Target: an effective electron mass of 0.165 mₑ (within 0.030 mₑ) among 17 crystals that contain germanium. Candidates are calculated one at a time with PBE using the unnamed code.

Earlier calculations give the band gap of each candidate, listed below.

```json
[
  {"candidate": "Ge3N4", "structure": "Fd-3m", "band gap (eV)": 1.87},
  {"candidate": "ZrHfSiGeO8", "structure": "Pmmm", "band gap (eV)": 1.33},
  {"candidate": "GeSn2N4", "structure": "I-42d", "band gap (eV)": 0.34},
  {"candidate": "Si2GeSnO8", "structure": "C2", "band gap (eV)": 3.34},
  {"candidate": "Zr2HfGeO8", "structure": "Pmm2", "band gap (eV)": 1.01},
  {"candidate": "Si3Ge2", "structure": "R-3m", "band gap (eV)": 0.59},
  {"candidate": "MgTiGeSnO6", "structure": "R3", "band gap (eV)": 1.23},
  {"candidate": "Si4GeC5", "structure": "P3m1", "band gap (eV)": 1.48},
  {"candidate": "ZnGeAsP", "structure": "P-4", "band gap (eV)": 0.56},
  {"candidate": "ScInSiGeO7", "structure": "P1", "band gap (eV)": 3.16},
  {"candidate": "SrCaGe", "structure": "Pnma", "band gap (eV)": 0.46},
  {"candidate": "Si7Ge2Sn", "structure": "Cm", "band gap (eV)": 0.30},
  {"candidate": "Si5GeN8", "structure": "Pm", "band gap (eV)": 3.90},
  {"candidate": "GePbCl4", "structure": "Pmn2_1", "band gap (eV)": 2.83},
  {"candidate": "GeO2", "structure": "C222_1", "band gap (eV)": 3.26},
  {"candidate": "Cs2Ge2I3Cl3", "structure": "P-4m2", "band gap (eV)": 0.78},
  {"candidate": "GeSnF4", "structure": "C222_1", "band gap (eV)": 3.64}
]
```

Among crystals that contain germanium, a larger band gap has mostly gone with a larger effective electron mass in earlier results. The choice of the next candidate relies on this, within crystals that contain germanium only.

The first candidate is Si2GeSnO8, with an effective electron mass of 0.633 mₑ.

Above target, so a smaller band gap is needed. Cs2Ge2I3Cl3, at 0.78 eV, gives 0.180 mₑ.

This crystal is the one that was looked for. No further candidates are checked.